Using MACE with MACE-MPA-0+D3(BJ), we search for the biaxial strain in the (0001) plane at which the volume per atom of Al2CS (R3m) equals 15.16 Å³, allowing 0.04 Å³. Runs can be performed at -3, -2, -1 and 0 %, but not at any intermediate setting.

Our first run is at -2 % and gives 14.67 Å³. Given that stretching a crystal usually gives it more volume, we step from a result that is too low to 0 %. There we find 15.15 Å³. This matches the target of 15.16 Å³ within the tolerance, so the search ends.